This section concerns the biaxial strain in its plane needed for the band gap of MoO3 (single layer) to reach 1.83 eV, within a tolerance of 0.03 eV. I ran TPSS calculations in VASP 6.6.1 at successive settings. The structures used here had been relaxed with PBE in advance. Calculations can be carried out only at the following settings: -1.6, -0.8, 0, +0.8 and +1.6 %.

The first run, at 0 %, gave 1.97 eV.

The result is too high, but one point cannot show the direction of change, so I added a run at +1.6 %. This gave 2.22 eV.

The last two runs, joined by a straight line, point to about -0.90 %. At -0.8 %, the closest available setting, I obtained 1.83 eV.

With this value inside the tolerance, I stopped the search after three runs in total.